## Looking among crystals that contain germanium for one with a given mean nearest-neighbour distance

Which of these 11 crystals that contain germanium has a mean nearest-neighbour distance of 2.494 Å, give or take 0.040 Å? One candidate at a time, PBEsol calculations in VASP answer that.

The table lists the known mean atomic mass for each candidate.

```
candidate             mean atomic mass (u)
Zn2Cu4SiGeSe8 (Amm2)                  69.8
Zr2HfGeO8 (P-4m2)                     46.8
GeSnSb2 (I-42d)                      108.7
SiGeSn2Se8 (P-1)                      80.8
Pd5Ge2 (R-3m)                         96.8
Ge2PbTe2Se (P3m1)                    114.4
HfCo6Si3Ge3 (P-6m2)                   64.2
EuIn2SiGe (P4mm)                      96.5
Ge2SnS3 (Immm)                        60.0
Ga2CuGeN4 (P-6m2)                     41.5
Co6Pd2Si7Ge (Pm)                      52.2
```

Among crystals that contain germanium, a higher mean atomic mass mostly goes with a larger mean nearest-neighbour distance, at least in earlier results. That is a useful guide here.

For EuIn2SiGe, the first candidate, the calculation gives 2.824 Å. Too high. Moving to a lower mean atomic mass, the next candidate is Zn2Cu4SiGeSe8 at 69.8 u, giving 2.365 Å. A straight line through the last two results puts the target at a mean atomic mass of about 77.3 u. Of those left, SiGeSn2Se8 comes nearest (80.8 u), and it gives 2.521 Å. Close enough: this is the crystal that was wanted.